The aim here is a density of 7.389 g/cm³ for CoPdSe2 (R-3m), accurate to 0.030 g/cm³, and the setting to vary is the biaxial strain in the (0001) plane. All runs use PBEsol in SIESTA 5.4.2. The calculations are limited to a fixed set of settings, namely -2.4, -1.2, 0, +1.2 and +2.4 %, and no values in between are available.

A first run at 0 % yields 7.627 g/cm³.

The value so far is too high. Since stretching a crystal usually lowers its density, the next setting should lie on the side this indicates, and so we take +1.2 %, which gives 7.498 g/cm³.

Treating the last two runs as lying on a straight line, the target falls at about +2.2 %. At +2.4 %, the nearest available setting, we find 7.372 g/cm³.

The result is close enough to the target of 7.389 g/cm³, and no further runs are needed.